Worked exercise: searching films that contain cadmium for a given ionisation energy

Which of 8 films that contain cadmium has an ionisation energy of 5.00 eV, within 0.04 eV? The ionisation energy is calculated with LDA in GPAW, one candidate at a time. A relaxation with PBE preceded these calculations and provided the crystal structures.

From earlier calculations we already know the band gap of every candidate. These values are collected in the following table.

```json
[
  {"candidate": "ZnCd2Te3(11-20)", "crystal structure": "P3m1", "film": "9.2 Å", "band gap (eV)": 1.37},
  {"candidate": "CdTe(10-10)", "crystal structure": "wurtzite", "film": "16.2 Å", "band gap (eV)": 0.89},
  {"candidate": "Mg5CdO6(100)", "crystal structure": "C2/m", "film": "9.2 Å", "band gap (eV)": 0.88},
  {"candidate": "Cd2HgTe3(100)", "crystal structure": "I-4m2", "film": "9.4 Å", "band gap (eV)": 0.97},
  {"candidate": "Cd2TeS(11-20)", "crystal structure": "–", "film": "8 Å, Te at the surface", "band gap (eV)": 1.69},
  {"candidate": "ZnCdHgTe3(010)", "crystal structure": "Imm2", "film": "9.2 Å", "band gap (eV)": 0.96},
  {"candidate": "Cd2SeS(11-20)", "crystal structure": "–", "film": "8 Å, Se at the surface", "band gap (eV)": 1.65},
  {"candidate": "CdHgS2(11-20)", "crystal structure": "–", "film": "8 Å, S at the surface", "band gap (eV)": 1.04}
]
```

We can be guided by a trend seen before in films that contain cadmium: those with a larger band gap mostly have a higher ionisation energy.

A calculation for Mg5CdO6(100) comes first and yields 4.79 eV.

This is too low, so we turn to a crystal with a larger band gap: CdHgS2(11-20), with 1.04 eV. It gives 6.06 eV.

A straight line through the last two results puts the target at a band gap of about 0.91 eV. Of the remaining crystals, CdTe(10-10) comes nearest (0.89 eV), and it gives 5.52 eV.

Let us take stock. The rule behind the search, applied to the results we have, says the wanted crystal should have a band gap from 0.88 eV to 0.89 eV. Checking the untried candidates shows that none has a value there. The search therefore finishes without a match, and the closest result is still Mg5CdO6(100)'s, at 4.79 eV.